Among 10 crystals of two elements, a crystal with an elastic constant C11 of 127 GPa, within 6 GPa, was sought. The elastic constant C11 was calculated for one candidate at a time with CHGNet 0.3.0 in the chgnet package. Values of the volume per atom from earlier calculations are collected below for all candidates.

\begin{tabular}{lrr}
\hline
candidate & structure & volume per atom (Å³) \\
\hline
VC & rock salt & 9.02 \\
SiO2 & P3\_121 & 13.82 \\
VMn & CsCl type & 11.92 \\
RuSi & P2\_13 & 13.13 \\
HgS & rock salt & 21.74 \\
MgSe & rock salt & 20.77 \\
FeSi & P2\_13 & 10.94 \\
NiSi2 & fluorite & 13.09 \\
GeSe & rock salt & 22.74 \\
ZrAu2 & I4/mmm & 19.37 \\
\hline
\end{tabular}

The choice of candidates relied on earlier results for crystals of two elements, in which the elastic constant C11 is mostly lower where the volume per atom is larger. First, GeSe was calculated. The result is 119 GPa. The value lies below the target. HgS, whose volume per atom is smaller at 21.74 Å³, was calculated next and gives 66 GPa. Contrary to the expected trend, the result for HgS is further from the target. The volume per atom is therefore not all that counts. Further candidates were calculated. Since the value falls short of the target, ZrAu2 was taken next because of its smaller volume per atom of 19.37 Å³. The result is 112 GPa. The result is too low. The next candidate, SiO2, has a smaller volume per atom (13.82 Å³) and gives 90 GPa. Against the rule of thumb, SiO2 lies further from the target. Other factors than the volume per atom evidently matter. The search continues. Since the value falls short of the target, FeSi was taken next because of its smaller volume per atom of 10.94 Å³. The result is 125 GPa. This crystal meets the criterion, and the search stops here.